Here the question is which of 13 films with (001) faces gives an electron affinity of 2.110 eV. A deviation of 0.100 eV is allowed. The electron affinity is calculated candidate by candidate, using LDA in SIESTA 5.4.2. The crystal structures were relaxed beforehand with PBEsol.

For each candidate, the band gap has already been calculated. The values are collected below.

```
candidate        crystal structure    film  band gap (eV)
WPbS4(001)                  I4_1/a  15.5 Å          0.698
CrO2(001)                 P4_2/mnm   5.8 Å          0.465
SiGeO4(001)                P-42_1m  11.2 Å          0.847
Ba2ZnO3(001)                  C2/c  12.4 Å          2.481
BaTiAg2Se4(001)               I222   8.4 Å          1.082
HfGeO4(001)                 I4_1/a  10.4 Å          3.688
HfSO(001)                    P2_13  11.3 Å          1.970
HfTiO4(001)                   P2_1  15.1 Å          2.501
HfPbO3(001)                   Pnma   5.8 Å          3.530
ZrTiO4(001)                   P2/c   7.6 Å          2.371
MgGeO3(001)                   C2/m   6.2 Å          2.813
AlPO4(001)                    P2_1   4.5 Å          5.750
Ta3N5(001)                    Cmcm  10.2 Å          1.058
```

Earlier results for films with (001) faces show a trend. Those with a larger band gap mostly have a smaller electron affinity. This guides the choice.

1. The search begins with BaTiAg2Se4(001). The electron affinity is 4.528 eV.
2. Too high. The next candidate needs a larger band gap. That is HfPbO3(001), at 3.530 eV. Its result is 2.030 eV.

The search ends here. This crystal is the one sought.